# Determination of the share of Pd replaced by Au at which HgPd (P4/mmm) attains a target lattice parameter a

The aim is to find the share of Pd replaced by Au at which the lattice parameter a of HgPd (P4/mmm) equals 2.9889 Å to within 0.0020 Å. Calculations were performed with PBEsol in VASP 6.6.1. Within this data set, the setting takes the values 0, 5, 10 and 25 % only.

The first run, at 0 %, gives 3.0234 Å. A value that is too high at the very end of the range leaves only the settings on one side to be tried, and the search accordingly moved to 5 %, where the result was 3.0086 Å. Drawing a straight line through the last two points places the target at about 11.7 %. The run at 10 %, the nearest available setting, gives 3.0068 Å. The target has not yet been reached in this direction. A run further on, at 25 %, gives 2.9896 Å. This is within the tolerance, and the search ends after four runs.

The complete set of runs, in the order performed, is given in the following table.

| share replaced (%) | a (Å) |
|---|---|
| 0 | 3.0234 |
| 5 | 3.0086 |
| 10 | 3.0068 |
| 25 | 2.9896 |